Goal of this search: a minimum direct gap of 4.99 eV for MgO (rock salt), with a tolerance of 0.02 eV. The setting varied is pressure. Calculations use PBE+D3 in PySCF. Before these calculations, the crystal structures had been relaxed with another method, r2SCAN. The choice of settings is fixed. Calculations can be done at 0, 1.5, 3, 4.5 and 6 GPa, and at no other values.

The search begins at 0 GPa, with a result of 4.73 eV.

At the end of the range, the first run gave a value that is too low. That leaves settings on one side only. Next is 3 GPa, which gives 4.89 eV.

The linear estimate from the last two runs is 4.9 GPa. Nearest to that is 4.5 GPa, which gives 4.98 eV.

It meets the tolerance. In total the search took three runs.